We search 8 crystals with the zinc-blende structure for one with a lattice parameter a of 6.22 Å within 0.05 Å, calculating the lattice parameter a with B3LYP in VASP 6.6.1 for one candidate at a time.

Each candidate's mean atomic mass, known in advance, appears in the table below.

```
candidate  mean atomic mass (u)
GaP                       50.35
ZnS                       48.72
InP                       72.90
CdTe                     120.00
GaAs                      72.32
GaSb                      95.74
SnSe                      98.84
GaN                       41.87
```

For crystals with the zinc-blende structure, earlier results link a higher mean atomic mass to a larger lattice parameter a in most cases, which directs the search.

Starting with CdTe, we find a lattice parameter a of 6.68 Å.

The value exceeds the target, and we choose SnSe, whose mean atomic mass is lower at 98.84 u. It gives 6.85 Å.

With SnSe, the result moves the wrong way, against the rule of thumb. This means mean atomic mass does not account for everything, and we go on with the search. Since the result is too high, the next candidate has a lower mean atomic mass. For GaAs (72.32 u), we obtain 5.77 Å.

This is too low, so we turn to a crystal with a higher mean atomic mass: GaSb, with 95.74 u, gives 6.23 Å.

This crystal meets the requirement, and no further candidates need checking.